Finding the strain along [111] under uniaxial stress at which CeO2 (fluorite) attains a chosen uniaxial stress

Using PBEsol in VASP 6.6.1, I searched for the strain along [111] under uniaxial stress at which the calculated uniaxial stress of CeO2 (fluorite) equals −1.7 GPa to within 0.3 GPa. Calculations can be carried out only at the following settings: -2, -1, +1 and +2 %.

My first run used +1 % and gave a value of 1.6 GPa.
Given that more stretching needs more tensile stress, and that the value so far was too high, the appropriate next setting was −1 %. At this setting I found −1.7 GPa.
This lies within the tolerance around the target of −1.7 GPa, so I ended the search after two runs.